For BaTiO3 (P4mm), the strain along [001] under uniaxial stress was sought at which the electronic permittivity equalled 5.986 to within 0.010. All runs used PBE in VASP 6.6.1. Runs were restricted to -3, -2, -1 and 0 %.

At −1 %, the initial run yielded 5.899.

The first value was below the target. A probe at −2 % was made next and yielded 5.983. This satisfied the target value, 5.986, within the tolerance. The search was stopped after two runs.